Runs with PET-OMAD-S in UPET determine at which pressure the density of ScPdSb (half-Heusler) equals 7.68 g/cm³, within 0.02 g/cm³. We can run calculations only at 0, 1.5, 3 and 6 GPa.

We start at 1.5 GPa and obtain 7.39 g/cm³. Because pressure raises the density, a result that is too low points to 3 GPa as the next setting. That run gives 7.49 g/cm³.

From a linear estimate on the last two points, the target lies at about 5.8 GPa. The run at the nearest setting, 6 GPa, gives 7.67 g/cm³. With the result inside the tolerance around the target of 7.68 g/cm³, the search finishes after three runs.